**Finding a suitable band gap among crystals that contain zinc**

We ask which of 16 crystals that contain zinc has a band gap of 4.2 eV, within 0.1 eV. The band gap is calculated with LDA in VASP 6.6.1, one candidate at a time. The geometries were taken from an earlier relaxation with r2SCAN.

The following table gives the mean atomic mass, already available for all candidates.

\begin{tabular}{lr}
\hline
candidate & mean atomic mass (u) \\
\hline
Hf2Zn (I4/mmm) & 140.8 \\
Zn3HgSe2S2 (Cm) & 77.3 \\
ZnPbSe2 (I4/mcm) & 107.6 \\
ZnGa2GeN4 (I-42m) & 41.7 \\
Zn3Si2GeP6 (C2) & 42.6 \\
ZnSb (Pbca) & 93.6 \\
Zn2SeS (R-3m) & 60.4 \\
SrZnF4 (Cmc2\_1) & 38.2 \\
ZnS (P6\_3mc) & 48.7 \\
Zn2PbTe2Se (Cm) & 112.0 \\
SrZn2N2 (P-3m1) & 49.3 \\
ZnGa2SnN4 (I-42m) & 47.4 \\
ZnIn2S4 (Ama2) & 60.5 \\
HfZn2SiO6 (R3) & 43.3 \\
V2Zn5Pt (C222) & 78.0 \\
ZnIn2S4 (I-42m) & 60.5 \\
\hline
\end{tabular}

Earlier results for crystals that contain zinc show that those with a higher mean atomic mass mostly have a smaller band gap. This trend guides the choice among the candidates. Starting with ZnPbSe2, we obtain a band gap of 0.0 eV. Being below the target, this result leads us to SrZnF4, which has a lower mean atomic mass of 38.2 u. The calculation returns 4.2 eV. The search thus ends with this crystal, which matches the target of 4.2 eV within the tolerance. In total it took two runs.